**Biaxial strain in the (100) plane that gives Al5AgWMo (P4/mmm) the wanted volume per atom**

This run series determines the biaxial strain in the (100) plane at which the volume per atom of Al5AgWMo (P4/mmm) reaches 15.10 Å³, within 0.03 Å³. Each run is an LDA calculation in VASP 6.6.1. Runs are possible only at the following settings: 0, +1.2, +2.4 and +3.6 %.

A first calculation is made at +3.6 %. It returns 15.46 Å³.

The current value is too high. It is known that stretching a crystal usually gives it more volume. The search therefore moves to +1.2 %, which gives 15.12 Å³.

This meets the tolerance. The workflow ends the search.